For ZnHg3Te4 (P-4m2), the aim is a density of 7.56 g/cm³, within 0.01 g/cm³. The biaxial strain in the (001) plane is varied, and each setting is calculated with LDA in VASP 6.6.1. Runs can be carried out at -1.2, 0, +1.2 and +2.4 %, and at no other setting.

The initial run is made at -1.2 % and gives 7.73 g/cm³.

So far the value is too high. The relevant fact is that stretching a crystal usually lowers its density. Accordingly, 0 % is tried next. Its result is 7.66 g/cm³.

A linear estimate from the last two results points to about +1.7 %. The closest setting that can be used is +1.2 %. It yields 7.61 g/cm³.

A linear estimate based on the two most recent runs gives about +2.4 %. The nearest setting available is +2.4 %, and the result there is 7.56 g/cm³.

With this value the target is reached within the tolerance. The search is complete.